### Strain along [001] under uniaxial stress required for a given transverse strain of KZnF3 (cubic perovskite)

The aim is to find the strain along [001] under uniaxial stress at which KZnF3 (cubic perovskite) has a transverse strain of 0.300 %, within 0.060 %. The transverse strain is calculated with PBE+D3 in CP2K. For this search, runs are limited to -2, -1, +1 and +2 %.

At -2 %, the first calculation yields 0.604 %. +1 % is chosen next because the value so far is too high and a crystal that is stretched in one direction usually shrinks across it. It gives -0.286 %.

A straight line through the two latest results gives about -1.0 %. The nearest setting that can be used is -1 %. It gives 0.296 %. That lies within the tolerance, so no further run is needed. Total: three runs.